**Selecting one of the crystals that contain lithium by its electronic permittivity**

Goal: an electronic permittivity of 6.15, within 0.10. Candidates: 17 crystals that contain lithium. Method: r2SCAN in the unnamed plane-wave code, one candidate per run.

The table lists the minimum direct gap for each candidate. These values come from earlier calculations.

```
candidate,minimum direct gap (eV)
LiAl3As2Se2 (P-4m2),2.263
LiNbO3 (P4mm),3.132
LiBr (rock salt),5.876
Li2ZnSiS4 (Pmn2_1),3.407
Na5LiC6 (Imm2),3.789
LiTaO3 (cubic perovskite),3.654
LiGaSiSe4 (I-4),3.215
Li5NCl2 (R-3m),2.675
LiCSN (R3m),5.341
LiC (Immm),3.979
Li2S (antifluorite),4.958
Li2SiO3 (Cmc2_1),6.374
LiMg2InS4 (I-42m),3.286
LiSbO3 (R-3),4.014
Li2Al2SeS3 (C2),3.842
LiAlO2 (I-42d),6.110
SrLi2SnS4 (I-42m),2.980
```

Earlier results for crystals that contain lithium show that a larger minimum direct gap mostly goes with a lower electronic permittivity. This guides the choice.

1. First candidate: LiMg2InS4. Result: 4.16.
2. Below the target. Next candidate: LiAl3As2Se2, with a smaller minimum direct gap of 2.263 eV. Result: 6.09.

That matches the target. The search stops here.